In this example we had 11 crystals of the Cu3Au type and wanted to find one with a maximum zone-centre phonon frequency without LO shift of 166.54 cm⁻¹, within 10.00 cm⁻¹. We calculated the maximum zone-centre phonon frequency without LO shift with PET-MAD-S 1.6 in UPET 0.3.1, one candidate at a time. The following table shows the mean nearest-neighbour distance for each candidate, taken from earlier calculations.

| candidate | mean nearest-neighbour distance (Å) |
|---|---|
| InAg3 | 2.97 |
| PtRh3 | 2.71 |
| TaIr3 | 2.76 |
| LiAl3 | 2.83 |
| TaAg3 | 2.90 |
| AgSn3 | 3.26 |
| TiAl3 | 2.80 |
| AuSn3 | 3.23 |
| SrSn3 | 3.43 |
| InSn3 | 3.36 |
| Al3Ag | 2.83 |

Our choice was guided by earlier results for crystals of the Cu3Au type. In those, a larger mean nearest-neighbour distance had mostly come with a lower maximum zone-centre phonon frequency without LO shift.

As the first candidate we took LiAl3. The result was 395.38 cm⁻¹.

We were above the target. Following the rule of thumb, we tried InSn3, whose mean nearest-neighbour distance of 3.36 Å is larger. The result was 87.05 cm⁻¹.

A straight line through the last two results gave about 3.22 Å for the mean nearest-neighbour distance we needed. The closest candidate still available was AuSn3, at 3.23 Å, and it gave 115.60 cm⁻¹.

From a linear estimate through the last two points, the target lay near a mean nearest-neighbour distance of 3.00 Å. The nearest candidate left was InAg3, with 2.97 Å. Its result was 144.77 cm⁻¹.

This was too low, so next we chose a crystal with a smaller mean nearest-neighbour distance: TaAg3, whose mean nearest-neighbour distance is 2.90 Å. It gave 157.49 cm⁻¹.

Its result fell within the tolerance of the target, and we ended the search after five runs.